# Which of the crystals that contain germanium has the required band gap?

Which of 11 crystals that contain germanium has a band gap of 1.1 eV, to within 0.2 eV? The band gap is calculated with PW91 in GPAW, one candidate at a time. Before these calculations were made, each structure was relaxed using PBE. The table lists the candidates together with their mean atomic masses, which are already known.

```
candidate     structure  mean atomic mass (u)
W3Si5Ge            Fmm2                    85
Au2Ge2Se5         P-3m1                   104
Si2GeSn3N8           Pm                    43
BaSr2MgGe2O8      P-3m1                    44
ZrGeO3             Amm2                    42
Si2GeSn3C6           Cm                    46
SiGeO4             Cmmm                    27
SiGeN2O              P1                    29
GeSn           wurtzite                    96
Si2GeO6              C2                    25
GeSn2Te2Se       P2_1/m                   107
```

We are guided by earlier results for crystals that contain germanium: within this group, a higher mean atomic mass mostly goes with a smaller band gap.

For the first candidate, W3Si5Ge, we obtain a band gap of 0.0 eV. Since the value is too low, we choose Si2GeSn3C6, with a lower mean atomic mass of 46 u, and obtain 1.1 eV. With this result we have found the crystal sought, and the search ends.